# Adjusting the minimum direct gap of HfPtS4 (P2/m) by varying the strain along [001] under uniaxial stress

The question is at which strain along [001] under uniaxial stress the minimum direct gap of HfPtS4 (P2/m) reaches 0.917 eV, within 0.004 eV. Calculations with PBE+D3(BJ) in VASP provide the answer. Only the settings -4.5, -3, -1.5 and 0 % can be examined, as the runs are restricted to these values.

The first calculation, at -4.5 %, gives 0.836 eV.

With the first run placed at one end of the range of settings and its result too low, the remaining candidates all lay on one side, and the following run, at -3 %, gave 0.863 eV.

A linear estimate based on the two most recent runs places the target near 0.0 %, so the next calculation is made at 0 %, the closest available setting. It yields 0.916 eV.

That result falls within the tolerance, which brought the search to an end.